Among 11 crystals that contain lanthanum, we look for one whose longitudinal speed of sound is 4.63 km/s, allowing 0.10 km/s. Each candidate's longitudinal speed of sound is calculated in turn using SevenNet-l3i5+D3(BJ) in SevenNet 0.13.0. The following table gives the mean nearest-neighbour distance of every candidate, as found in earlier calculations.

| candidate | mean nearest-neighbour distance (Å) |
|---|---|
| LaYTa2O8 (P2) | 2.0008 |
| LaScTa2O8 (P2) | 1.9857 |
| LaLu2YO6 (Pm) | 2.2319 |
| LaYScAlO6 (R3) | 2.0265 |
| LaScFeBiO6 (R3) | 2.1043 |
| LaY2AlO6 (R3) | 2.0400 |
| LaMg2TaO6 (C2/m) | 2.0116 |
| LaTaSn2O6 (C2/m) | 2.0951 |
| LaAgSeO (P3m1) | 2.4558 |
| LaAgTeO (P3m1) | 2.4390 |
| La5ScO9 (R3) | 2.2693 |

For crystals that contain lanthanum, earlier results indicate that the mean nearest-neighbour distance and the longitudinal speed of sound mostly move in opposite directions, with a larger mean nearest-neighbour distance going with a lower longitudinal speed of sound. We let this guide the search.

The search starts with LaScTa2O8, for which the result is 5.29 km/s.

The value is too high. A larger mean nearest-neighbour distance should help, so we take LaTaSn2O6, whose mean nearest-neighbour distance is 2.0951 Å, and obtain 4.61 km/s.

We have therefore found the crystal in question and can stop here.